Among 12 crystals of space group R-3, a crystal with an elastic constant C11 of 42.05 GPa, within 10.00 GPa, is sought. Calculations with PBEsol in VASP 6.6.1 are carried out for one candidate after another. Values of the formation energy from earlier calculations are given below for all candidates.

```
candidate  formation energy (eV/atom)
LiBiH6                           0.44
Mg6WSeO12                       -2.33
La2HfPbO6                       -3.02
LiBiBr6                         -0.72
MgGeS3                          -0.69
CaMgC2O6                        -2.26
CaMgSi2O6                       -2.91
CaMgGe2O6                       -2.32
HfZnO3                          -2.69
AlGaSe3                         -0.61
MgGeSe3                         -0.52
CdGeO3                          -1.55
```

Among crystals of space group R-3, a higher formation energy has mostly been found together with a lower elastic constant C11 in earlier results, and the selection was guided accordingly. For the first candidate, HfZnO3, a value of 304.76 GPa is found. The last value lies above the target. Moving to a higher formation energy, LiBiH6 (0.44 eV/atom) is calculated, and 36.00 GPa is obtained. The target of 42.05 GPa is matched within the tolerance by this crystal, and the search was closed after two runs.